**Determining the pressure needed for a given lattice parameter a of Si2Ge (Imm2)**

We wish to determine the pressure that brings the lattice parameter a of Si2Ge (Imm2) to 3.880 Å, to within 0.001 Å. The calculations are made in UPET 0.3.1 with PET-OMAD-S. Only the settings 0, 0.5, 1 and 2 GPa are available for the calculations.

At 2 GPa, the calculated value is 3.858 Å. Our result is too low, and we use what is known to decide the next step. As pressure usually shortens the lattice parameters, the appropriate setting is 1 GPa. With it we obtain 3.872 Å. Assuming a straight line through the two most recent points, we expect the target at about 0.43 GPa. The run at 0.5 GPa, the nearest available setting, gives 3.880 Å. This is within the tolerance of the target, so the search ends here after three runs.